The task in this entry is to find the pressure at which the band gap of B2SbAs (P-4m2) comes to 2.08 eV, with a tolerance of 0.01 eV. I use PBE0 in VASP 6.6.1. The structures used here had been relaxed beforehand with PBEsol, not with the method of the calculations themselves. Only the settings 0, 4, 8 and 12 GPa are open to calculation.

A first calculation at 8 GPa yields 2.04 eV. This lies too low, but from one point I cannot tell which way the setting should move. A second run at 0 GPa gives 2.11 eV. The linear estimate through the last two points is 3.4 GPa. Taking the nearest available setting, 4 GPa, I obtain 2.07 eV. The result falls inside the tolerance, and I stop the search at this point.